## Screening crystals that contain zirconium by refractive index

We want to find, among 12 crystals that contain zirconium, a crystal whose refractive index is 2.167, allowing 0.030. The refractive index is calculated for one candidate after another with r2SCAN in the unnamed plane-wave code.

The following table lists the minimum direct gap for each candidate, taken from earlier calculations.

```
candidate   structure  minimum direct gap (eV)
BaZr2PbO6        Pmm2                     4.08
Cs2ZrCl6        Fm-3m                     4.11
Ba2ZrTiO6       Fm-3m                     2.81
ZrHf2Pb3O9       Pmm2                     3.09
BaZrO3         I4/mcm                     3.74
ZrGePb2O6        Amm2                     3.09
Zr3HfO8         P-42m                     4.81
Cs2ZrI6         Fm-3m                     2.12
ZrHf3O8            P1                     4.90
ZrSi5N8          R-3m                     2.16
Zr2HfTiO8        Amm2                     3.33
ZrZnF6            R-3                     6.78
```

Among crystals that contain zirconium, a larger minimum direct gap has mostly gone with a lower refractive index in earlier results. We use this to decide which candidate to try.

We start with Zr3HfO8, which gives 2.233. Since the value is too high, we pick a candidate with a larger minimum direct gap. That is ZrHf3O8, at 4.90 eV, which yields 2.188. So this is the crystal in question, and no further candidates need to be checked.